You wanted to know which of the 9 crystals that contain titanium has a formation energy of −2.3886 eV/atom, within 0.1000 eV/atom. Since the formation energy has to be calculated for one candidate at a time, I ran them one after another with MACE-MPA-0 in MACE 0.3.16. The table below lists the mean nearest-neighbour distance of each candidate, taken from earlier calculations.

| candidate | mean nearest-neighbour distance (Å) |
|---|---|
| TiZnCo6C2 (P4/mmm) | 2.02 |
| TiAl2Rh (P4/mmm) | 2.74 |
| Ti3GeO8 (Imm2) | 1.84 |
| TiAlFeCo (F-43m) | 2.52 |
| Zr2HfTiO8 (C2/m) | 2.03 |
| TiSiSn2O8 (Cmm2) | 1.90 |
| Ti2SiGe3 (C222) | 2.61 |
| Ti2TaAlW4 (P4/mmm) | 2.75 |
| TiO (WC type) | 2.14 |

The choice was guided by earlier results for crystals that contain titanium, where those with a larger mean nearest-neighbour distance mostly also have a higher formation energy.

My first choice was Ti2SiGe3, and its formation energy turned out to be −0.4400 eV/atom. Being too high, the result pointed to a crystal with a smaller mean nearest-neighbour distance. That was Zr2HfTiO8, at 2.03 Å, with a result of −3.4357 eV/atom. A straight line through the last two results puts the target at a mean nearest-neighbour distance of about 2.23 Å. Of the crystals left, TiO comes nearest, at 2.14 Å, and it gave −2.4532 eV/atom. That matches −2.3886 eV/atom, so this crystal is the one the search was after.